Reaching a set maximum zone-centre phonon frequency without LO shift in NaBr (rock salt) by varying the pressure

Goal: find the pressure at which NaBr (rock salt) has a maximum zone-centre phonon frequency without LO shift of 176 cm⁻¹ (±3 cm⁻¹). All runs used PBEsol in GPAW 26.7.0. Runs are only available at 0, 1.5, 3 and 6 GPa.

The first run, at 0 GPa, gives 136 cm⁻¹. Since the starting run used an extreme setting and fell short, everything left lies on one side of it. 1.5 GPa is next and gives 158 cm⁻¹.

A linear estimate from the last two runs points to about 2.7 GPa, so I ran the nearest setting, 3 GPa: 176 cm⁻¹. That is within the tolerance, so the search stops here.